Using LAMMPS 22 Jul 2025 with EAM, I looked for the thickness of a film with (10-10) faces at which the mean nearest-neighbour distance of Mg5Pb (P-62m) came to 3.189 Å, allowing a deviation of 0.001 Å. The set of settings open to calculation was 4.8, 9.6, 14.5 and 19.3 Å, and nothing else.

I started at 19.3 Å, which gave 3.196 Å.

The result from the first run, made at an end setting, was too high. Because no setting existed past that end, the search could only continue in one direction, and 14.5 Å gave 3.194 Å.

The result had moved toward the target without reaching it, so I pushed on to 9.6 Å and got 3.189 Å.

With that run inside the tolerance, the search was complete after three runs.